On the bulk modulus of crystals of space group Cm that contain phosphorus and the search for a target value

Among 10 crystals of space group Cm that contain phosphorus, we seek one with a bulk modulus of 67.77 GPa within 0.90 GPa. The bulk modulus is calculated for one candidate at a time with PET-OMat-S+D3(BJ) in UPET 0.3.1. The formation energy of each candidate, known from earlier calculations, is listed below.

| candidate | formation energy (eV/atom) |
|---|---|
| AlGa2In2AsP4 | −0.3171 |
| Al3In5Sb4As2P2 | −0.1199 |
| Ga5As4P | −0.3098 |
| In5As4P | −0.1679 |
| Al3SbAsP | −0.3151 |
| Al2In4As3P3 | −0.2555 |
| AlGa5As2P4 | −0.3853 |
| SiGe5P6 | −0.0297 |
| Al5As4P | −0.4412 |
| AlGa2P2N | −0.4767 |

As earlier results for crystals of space group Cm that contain phosphorus show, candidates whose formation energy is higher usually have a bulk modulus that is lower. The search is steered by this trend.

1. For the first candidate, Al5As4P, the calculation yields 75.42 GPa.
2. The value lies above the target. The next candidate, AlGa5As2P4, has a higher formation energy of −0.3853 eV/atom and gives 77.07 GPa.
3. The result for AlGa5As2P4 moved away from the target, contrary to the rule of thumb, indicating that the formation energy is not the only factor. The search continues. With the result too high, Ga5As4P is selected for its higher formation energy (−0.3098 eV/atom). Its calculated value is 68.32 GPa.

Its result meets the target of 67.77 GPa, so this is the crystal that was looked for.